### Films with (0001) faces screened by minimum direct gap

Task: among 9 films with (0001) faces, find one with a minimum direct gap of 3.141 eV, within 0.100 eV. The minimum direct gap is calculated one candidate at a time with PBE in VASP. Known from earlier calculations, the mean nearest-neighbour distance values of the candidates are as follows.

\begin{tabular}{lrrr}
\hline
candidate & crystal structure & film & mean nearest-neighbour distance (Å) \\
\hline
Na3Sb(0001) & P6\_3/mmc & 19.1 Å & 3.125 \\
Cu3AgO2(0001) & – & 12 Å, O at the surface & 1.922 \\
AlGaO3(0001) & – & 9 Å, Ga at the surface & 1.873 \\
CaMg2Bi2(0001) & P-3m1 & 15.2 Å & 2.983 \\
La2I3Cl3(0001) & – & 9 Å, I at the surface & 2.951 \\
CaMg2Sb2(0001) & P-3m1 & 15.2 Å & 2.911 \\
MgO(0001) & – & 11 Å, Mg at the surface & 2.034 \\
TiZnO3(0001) & R-3 & 18.8 Å & 1.909 \\
Rh4Ir2S9(0001) & – & 8 Å, Ir at the surface & 2.281 \\
\hline
\end{tabular}

Earlier results for films with (0001) faces show that a larger mean nearest-neighbour distance mostly goes with a smaller minimum direct gap. This guides the choice. The first candidate is Rh4Ir2S9(0001). Its minimum direct gap comes out as 0.392 eV. To bring the value up, the next candidate has a smaller mean nearest-neighbour distance: AlGaO3(0001) (1.873 Å). It returns 3.456 eV. Joining the last two results by a straight line points to a mean nearest-neighbour distance of roughly 1.915 Å. TiZnO3(0001) lies nearest with 1.909 Å and yields 3.114 eV. With this result, the crystal sought is identified.